The target is a uniaxial stress of 3.777 GPa for Ru (hcp), within 0.800 GPa. The setting to vary is strain along [11-20] under uniaxial stress. Each run uses r2SCAN in VASP 6.6.1. The settings at which a calculation may be performed are restricted to -1.5, -0.75, +0.75 and +1.5 %.

The first result is -8.469 GPa. It comes from the run at -1.5 %.
So far the result was too low. It is known that more stretching needs more tensile stress. That pointed to +0.75 % as the next setting. The run gave 3.815 GPa.
The value is close enough to the target. No further runs are needed.
Exactly 3.777 GPa lies at about +0.743 %. This follows from interpolating between the runs.